At what strain along [11-20] under uniaxial stress does SiTe2 (CdI2 type) reach a transverse strain of -0.652 %, within 0.100 %? I worked it out with BEEF-vdW calculations in VASP. Keep in mind that I can only compute at -3, -1.5, +1.5 and +3 %.

My first run was at -3 %, which gives 1.114 %. The result so far is too high, and a crystal that is stretched in one direction usually shrinks across it. That points to -1.5 %, and the run there gave 0.576 %. From a linear estimate on the last two runs, the target should be at about +1.9 %. I went with +1.5 %, the nearest option, and it gives -0.585 %. This is close enough to -0.652 %, so no further runs were needed.